For TaPb2BiO6 (C2/m), we vary the biaxial strain in the (100) plane until the density matches 9.693 g/cm³ within 0.020 g/cm³. All runs use MACE-MPA-0 in MACE. The available settings are limited to -3, -2, -1 and 0 %.

At 0 %, the first calculation yields 9.649 g/cm³. The current value is too low. Since stretching a crystal usually lowers its density, the next run uses -1 % and gives 9.763 g/cm³. None of the available settings gives a result within the tolerance. The results for the neighbours -1 % and 0 % enclose the target of 9.693 g/cm³, and 0 % lies nearest with 9.649 g/cm³. Interpolating linearly between them gives roughly -0.4 % for the target.